Tuning the mean nearest-neighbour distance of NaLaCd4P4 (P2/m) by share of Cd replaced by Zn

The aim is to find the share of Cd replaced by Zn that gives NaLaCd4P4 (P2/m) a mean nearest-neighbour distance of 2.5736 Å, to within 0.0080 Å. Runs with PBEsol in VASP settle the question. Runs are available only at the following settings: 0, 25, 50, 75 and 100 %.

The first calculation is done at 100 % and comes out at 2.5087 Å. A first run at the edge of the range gave too low a value. There is nothing further out to try, so the search moves inward to 50 %, which yields 2.5792 Å. That is within the tolerance, so the search ends here. By interpolation between the runs, 2.5736 Å exactly corresponds to about 54.0 %.